We ask at which biaxial strain in its plane the band gap of GeSnSe2 (single layer) reaches 1.06 eV, within 0.03 eV. rev-vdW-DF2 calculations in Quantum ESPRESSO 7.5 answer this. Calculations are available only at 0, +1.2, +2.4 and +3.6 %.

We start at 0 %. This gives 0.85 eV. The search began at an end of the available settings. That result falls short of the target. The next candidate is +1.2 %, on the only side left. It yields 1.01 eV. Still short of the target. A run further on, at +2.4 %, yields 1.14 eV. Between the neighbouring settings +1.2 % and +2.4 %, the result passes through the target of 1.06 eV. Neither setting is within the tolerance. The nearest result is 1.01 eV at +1.2 %. By linear interpolation, the target would be reached at about +1.7 %.